For SrS (rock salt), where does the mean nearest-neighbour distance hit 2.898 Å, to within 0.007 Å, as we vary the thickness of a film with (110) faces? We find out with PBEsol in VASP 6.6.1. Now, runs can be done at 4.2, 8.5, 12.7 and 16.9 Å, but not at any other setting.

We start at 8.5 Å, which gives 2.864 Å.

That's below the target. Since one run can't tell us the direction, we add a run at 12.7 Å, which gives 2.902 Å. That result is within the tolerance, and the search ends.